**Matching a wanted volume per atom among crystals that contain tantalum**

This report tracks a search among 13 crystals that contain tantalum for a volume per atom of 10.7 Å³ within 0.3 Å³, using PBEsol in the unnamed plane-wave code, one candidate per run. For guidance, the table gives the mean atomic mass of every candidate, already known.

```
candidate          mean atomic mass (u)
ScTaO4 (P2_1)                      48.3
TaNbVWO8 (Imm2)                    53.1
TaMo3 (Cmmm)                      117.2
Ta6C2N (P312)                     124.9
TaWMoC2 (R3m)                      97.0
Ta3W2 (I4/mmm)                    182.1
Hf2TaWO8 (Cmm2)                    70.8
Ta2Cl (C2/m)                      132.4
TiTaGe2 (Pmmm)                     93.5
TaNbMo2 (Cmmm)                    116.4
Ta5Mo (Cmmm)                      166.8
Hf2TaNbC4 (Pmmm)                   84.9
Ta3GaRu2 (P4/mmm)                 135.8
```

Earlier results show that for crystals that contain tantalum the mean atomic mass and the volume per atom mostly rise together: a higher mean atomic mass, a larger volume per atom. The choice follows this rule. The first calculation, for TiTaGe2, gives 15.8 Å³. Too high. We move to a lower mean atomic mass and take ScTaO4 (48.3 u), which gives 10.8 Å³. ScTaO4 meets the target with 10.8 Å³, after two runs.